Biaxial strain in the (001) plane as a route to a target elastic constant C11 in GaInP2 (P-4m2)

For GaInP2 (P-4m2), the aim is an elastic constant C11 of 128 GPa, within 1 GPa, and the biaxial strain in the (001) plane needed for it is sought through calculations with PBEsol in Quantum ESPRESSO 7.5. Runs could be performed at -1.5, 0, +1.5 and +3 % and at no other settings.

To begin with, a run at +3 % gives 121 GPa. With the first run placed at the extreme end of the range and its result too low, the search could only move in one direction. 0 % was therefore tried next, giving 137 GPa.

Drawing a straight line through the last two results puts the target near +1.7 %, so the next run is at +1.5 %, the closest setting available. It gives 128 GPa. That result is within the tolerance, and no further runs were needed.